We are given 10 films with (11-20) faces. We look for one whose ionisation energy equals 5.022 eV to within 0.040 eV. Each candidate is calculated separately with optB88-vdW in VASP 6.6.1. The crystal structures were relaxed beforehand with PBEsol. For each candidate, the band gap is known from earlier work. We list them here.

| candidate | crystal structure | film | band gap (eV) |
|---|---|---|---|
| ScInN2(11-20) | P3m1 | 3.5 Å | 1.456 |
| SrZrBi2(11-20) | R-3m | 4.3 Å | 0.745 |
| SiGeSn2(11-20) | R3m | 8.6 Å, H-capped | 0.880 |
| GaInSbAs(11-20) | P3m1 | 10.7 Å | 0.694 |
| Li4CuAuSb2(11-20) | R3m | 11.3 Å | 0.222 |
| MgPbSeS(11-20) | R3m | 8.0 Å | 1.766 |
| B2PN(11-20) | R3m | 8.7 Å | 0.333 |
| GaAlAs2(11-20) | R3m | 16.0 Å | 0.961 |
| Al3B5As2N10(11-20) | – | 7 Å, As at the surface | 2.161 |
| Al2CO(11-20) | P-6m2 | 5.2 Å | 1.675 |

For films with (11-20) faces, earlier results link the band gap to the ionisation energy. A larger band gap mostly comes with a higher ionisation energy. The search follows this trend.

Step 1: calculate GaAlAs2(11-20). The result is 5.320 eV.

We are above the target. We therefore move to a smaller band gap. The candidate GaInSbAs(11-20) has 0.694 eV and gives 4.991 eV.

The value 4.991 eV for GaInSbAs(11-20) lies within the tolerance. So GaInSbAs(11-20) is the answer, found after two runs.